## Identification of a crystal with a target effective hole mass among crystals of space group I-42m

Which of the 8 crystals of space group I-42m has an effective hole mass of 0.743 mₑ? A result within 0.050 mₑ is accepted, and the effective hole mass is obtained for each candidate separately from PBE calculations in VASP 6.6.1. The calculations were performed on structures previously relaxed with PBEsol. The band gap of each candidate is known from earlier calculations and is listed in the table below.

\begin{tabular}{lr}
\hline
candidate & band gap (eV) \\
\hline
HfAl2PbO6 & 2.41 \\
MgZn2HgTe4 & 1.01 \\
Al2GaBN4 & 3.10 \\
Zr3TiO8 & 3.40 \\
LaYAl2O6 & 3.70 \\
SrZr2PbO6 & 3.42 \\
ZnCu2GeS4 & 0.45 \\
ZrTi3O8 & 2.50 \\
\hline
\end{tabular}

Among crystals of space group I-42m, a larger band gap has mostly been found to go with a larger effective hole mass. The choice of candidates is guided accordingly.

SrZr2PbO6 is calculated first. The result is 1.691 mₑ.

The value lies above the target. A candidate with a smaller band gap is therefore needed, and MgZn2HgTe4, with 1.01 eV, is calculated, giving 0.201 mₑ.

A value below the target calls for a crystal with a larger band gap. The choice falls on HfAl2PbO6 (2.41 eV), which yields 0.754 mₑ.

This meets the target: HfAl2PbO6 gives 0.754 mₑ.